We looked for the pressure that brings the volume per atom of Hf5Al2C3 (R-3m) to 14.860 Å³, with a tolerance of 0.050 Å³, using PBE in VASP 6.6.1. Only the settings 0, 4, 8 and 12 GPa were possible for the runs.

At 0 GPa, the result is 15.910 Å³. Since pressure lowers the volume per atom and our value was too high, it made sense to try 4 GPa next. That run gave 15.509 Å³. Drawing a straight line through the last two results puts the target near 10.5 GPa, so we ran the closest available setting, 12 GPa, and got 14.839 Å³. That is within the tolerance, so the search stops here.